**Selecting from crystals of space group P-6m2 by density**

We look for a crystal among 12 crystals of space group P-6m2 whose density is 8.6 g/cm³, to within 0.3 g/cm³. Each candidate is calculated in turn with PBEsol, using the unnamed plane-wave code.

Each candidate's mean atomic mass, which is known beforehand, is given below.

```
candidate,mean atomic mass (u)
Hf3TiN4,79.92
W2MoC3,83.28
YMg,56.61
ZrNb2MoN4,53.63
Cr3Ge2,60.25
RhRu3,101.53
RuMo3Si4,62.66
Mo2BAs,69.41
W6MoN7,92.65
HfTaCu2,121.63
ScIn3C3,60.78
Y2CoNiO6,39.14
```

Earlier results for crystals of space group P-6m2 show that those with a higher mean atomic mass mostly have a higher density. This guides the choice of the next candidate. The search begins with Hf3TiN4. Its calculated density is 12.2 g/cm³. To bring the value down, we go to a lower mean atomic mass. The candidate YMg, at 56.61 u, gives 3.4 g/cm³. Following a straight line through the last two results, the target should lie near a mean atomic mass of 70.38 u. The closest remaining candidate, Mo2BAs at 69.41 u, gives 8.7 g/cm³. The search is complete after three runs, with this crystal as the result.